Calculations with PET-MAD-S 1.6 in UPET are used to find at which biaxial strain in the (100) plane the strain normal to the plane of AlGaIn2P4 (I-4) equals -0.97 %, within 0.20 %. Calculations are available only at -2, -1, +1 and +2 %.

The calculation at -2 %, the first in the series, gives 2.05 %.

So far the value is too high. It is known that a crystal that is stretched in a plane usually gets thinner across it, and this points to +1 % as the next setting. The calculation there gives -1.04 %.

The target is reached within the tolerance, and the search finishes here.